The target is a Fermi velocity of 5.251 ×10⁵ m/s for WMoN2 (Pmm2), with a tolerance of 0.009 ×10⁵ m/s. The strain along [100] under uniaxial stress is varied between runs, each calculated with revTPSS in VASP. The geometries on which these values rest were obtained by relaxation with r2SCAN. At settings other than -2, -1, 0, +1 and +2 %, no runs could be done.

The calculation at +1 % serves as a starting point and gives 5.296 ×10⁵ m/s. The value lies above the target. To establish the direction of change, a further run is made at 0 %, which yields 5.368 ×10⁵ m/s. A straight line fitted through the two latest points meets the target near +1.6 %. The closest setting available, +2 %, yields 5.247 ×10⁵ m/s. Since this value satisfies the tolerance, the search terminates after three runs.